Among 10 bismuth-doped crystals, we look for a change in volume per atom of 2.5 % within 0.1 %, computing each candidate with PBEsol in the unnamed plane-wave code. For each candidate, the distance to the site's neighbours is known from earlier calculations. The table lists these values.

```
candidate   crystal structure                      defect  mean distance to neighbours (Å)
Sr2HfTiO6                I4/m  Bi-doped, cell of 40 atoms                             2.17
Cd4Te3S                  Pmm2  Bi-doped, cell of 32 atoms                             2.81
FeAl2O4                spinel  Bi-doped, cell of 28 atoms                             2.15
Si2Ge9C                  P3m1  Bi-doped, cell of 36 atoms                             2.69
MgZnCd2Te4               Amm2  Bi-doped, cell of 32 atoms                             2.80
Cu2HgSnTe4              I-42m  Bi-doped, cell of 32 atoms                             3.03
Cu2SiS3                    Cc  Bi-doped, cell of 36 atoms                             2.64
CaSnO3                    R-3  Bi-doped, cell of 40 atoms                             2.24
TiMo3N4                 P-6m2  Bi-doped, cell of 32 atoms                             2.41
GdSb                rock salt  Bi-doped, cell of 32 atoms                             3.12
```

Among bismuth-doped crystals, a larger distance to the site's neighbours has mostly gone together with a smaller change in volume per atom in earlier results, and the search makes use of this.

The search opens with Bi-doped FeAl2O4. Its change in volume per atom is 5.4 %.

The result lies above the target. We move to a larger distance to the site's neighbours and choose Bi-doped MgZnCd2Te4 (2.80 Å), which yields 0.4 %.

Drawing a straight line through the last two results, we expect the target at a distance to the site's neighbours of about 2.53 Å. The nearest candidate left is Bi-doped Cu2SiS3 (2.64 Å), which yields 3.5 %.

A linear estimate from the last two results places the target near a distance to the site's neighbours of 2.69 Å. We take Bi-doped Si2Ge9C, the closest remaining candidate at 2.69 Å, and obtain 2.5 %.

With its value inside the tolerance around the target of 2.5 %, this crystal completes the search after four runs.